At which biaxial strain in the (010) plane does the density of TiSi (Pnma) reach 4.39 g/cm³, within 0.01 g/cm³? We answer this with PBEsol calculations in VASP 6.6.1. Our setup supports runs at -0.8, 0, +0.8 and +1.6 % only.

We start at +1.6 % and obtain 4.26 g/cm³. Because stretching a crystal usually lowers its density, a result that is too low points to 0 % as the next setting. That run gives 4.35 g/cm³.

A straight line through the last two runs reaches the target at about −0.71 %. The nearest available setting is −0.8 %, which gives 4.39 g/cm³. The target of 4.39 g/cm³ is met within the tolerance, so no further run is needed.